Target: a volume per atom of 9.86 Å³ for ZrTi4N5 (Immm), within 0.01 Å³. Setting: pressure. Method: PBEsol in VASP 6.6.1. Calculations are available only at 0, 1.5, 3 and 6 GPa.

At 6 GPa, the result is 9.66 Å³. The current result is too low. It is known that pressure lowers the volume per atom. The search therefore moves to 3 GPa, which gives 9.76 Å³. A linear estimate from the last two runs gives about 0.0 GPa. We run at 0 GPa, the closest setting, and obtain 9.86 Å³. The result lies within the tolerance. The search ends after three runs.

The following table gives every run in sequence.

```
pressure (GPa)  volume per atom (Å³)
6                               9.66
3                               9.76
0                               9.86
```